**Selection from crystals that contain magnesium by minimum direct gap**

To find which of 10 crystals that contain magnesium reaches a minimum direct gap of 0.97 eV within 0.20 eV, the minimum direct gap is calculated for one candidate after another with PBE+D3(BJ) in GPAW. The crystal structures had been relaxed beforehand with PBEsol.

For all candidates, the mean atomic mass is known beforehand:

| candidate | mean atomic mass (u) |
|---|---|
| MgAl2O4 (Imma) | 20.3 |
| MgAl2O4 (Cmcm) | 20.3 |
| MgSe (wurtzite) | 51.6 |
| MgZnCd2Se4 (Cm) | 78.8 |
| KMgSb (P6_3mc) | 61.7 |
| MgZn2CdO4 (Pm) | 41.4 |
| Mg3ZnS4 (P-6m2) | 33.3 |
| MgZnHgTe3 (P3m1) | 112.2 |
| MgCd2HgSe4 (Cm) | 95.7 |
| MgZnCd2S4 (Cm) | 55.3 |

Trend from earlier results, limited to crystals that contain magnesium: higher mean atomic mass, mostly smaller minimum direct gap. Candidates are picked accordingly.

Run 1 is Mg3ZnS4. Its minimum direct gap is 1.75 eV. Too high. The next choice is MgZn2CdO4, whose mean atomic mass is higher at 41.4 u. It yields 0.87 eV. This crystal meets the criterion, so no further candidates are checked.